The target is a volume per atom of 11.35 Å³ for ZrAl2O5 (Cmcm), with an accepted deviation of 0.02 Å³. The required biaxial strain in the (001) plane is found from a series of rigid-ion Morse calculations in LAMMPS. No setting other than 0, +1, +2 and +3 % can be used in a run.

A first calculation at 0 % yields 11.21 Å³. So far the result is too low. It is known that stretching a crystal usually gives it more volume. The search is therefore moved to +1 %, and 11.34 Å³ is obtained. With this result inside the tolerance, the search is complete after two runs.